For NiSi (Pmmn), the share of Si replaced by Al is to be found at which the lattice parameter c equals 4.7419 Å to within 0.0080 Å. The question is answered by calculations with PBEsol, using VASP. No settings other than 0, 6.25, 12.5 and 25 % were considered in the calculations.

First, a run at 12.5 % is performed, giving 4.7236 Å. This is too low, and the direction cannot be told from one run, so a second run is made at 25 %, giving 4.7652 Å. Between the neighbouring settings 12.5 % and 25 % the result passes through the target 4.7419 Å, but neither setting gives a value within the tolerance. A straight line through the two results meets the target at about 18.0 %. The closer setting is 12.5 %, with 4.7236 Å.